## The minimum optical phonon frequency of crystals of two elements: locating a chosen value

To find which of 11 crystals of two elements reaches a minimum optical phonon frequency of 66.8 cm⁻¹ within 8.0 cm⁻¹, calculations with PET-OMat-S in UPET 0.3.1 are made candidate by candidate. The table below summarises the bulk modulus of the candidates, known from earlier calculations.

```
candidate        bulk modulus (GPa)
CdO (wurtzite)                   92
Al6Co (Immm)                     95
AlMo3 (Pm-3n)                   211
Al3Fe4 (I4/mmm)                 119
NiRu3 (P-6m2)                   263
Si5C3 (P-43m)                   159
VW3 (Cmmm)                      265
FeAg3 (Pmm2)                     97
MoSi2 (I4/mmm)                  203
SrNi5 (P6/mmm)                  114
Si9C (R3m)                       93
```

Since earlier results for crystals of two elements show a higher bulk modulus mostly going with a higher minimum optical phonon frequency, the candidates are chosen accordingly.

The first candidate is AlMo3, and its minimum optical phonon frequency comes out as 145.8 cm⁻¹.

Since the result is too high, the next candidate has a lower bulk modulus. This is Al3Fe4, at 119 GPa, and it gives 129.0 cm⁻¹.

Next, because the value is too high, comes Si9C, whose bulk modulus of 93 GPa is lower. Its result is 85.2 cm⁻¹.

With the result above the target, CdO is chosen for its lower bulk modulus of 92 GPa. It gives 65.2 cm⁻¹.

The crystal thus meets the target within the tolerance, and the search ended.